Here the search runs over 9 crystals of space group I-4m2 that contain oxygen: the aim is a transverse speed of sound of 2.93 km/s, within 0.03 km/s, and each candidate is calculated on its own with PBE in GPAW. For every candidate, the mean atomic mass is known in advance:

| candidate | mean atomic mass (u) |
|---|---|
| HfSi2SnO8 | 40.1 |
| LuScP2O8 | 34.2 |
| YScP2O8 | 27.0 |
| ZrGeO4 | 38.0 |
| SiGeO4 | 27.5 |
| HfGeO4 | 52.5 |
| GeSnO4 | 42.6 |
| Y2AsPO8 | 34.3 |
| LuYP2O8 | 37.8 |

Previous results for crystals of space group I-4m2 that contain oxygen suggest a useful rule: where the mean atomic mass is higher, the transverse speed of sound is mostly lower. The search makes use of this.

Beginning with YScP2O8, we obtain a transverse speed of sound of 4.12 km/s. That is too high, so the next candidate should have a higher mean atomic mass: GeSnO4, with 42.6 u. It gives 3.32 km/s. From the last two results, the linear estimate is a mean atomic mass of about 50.2 u. HfGeO4 comes nearest among those not yet tried, with 52.5 u, and gives 2.95 km/s. This crystal is the one the search set out to find.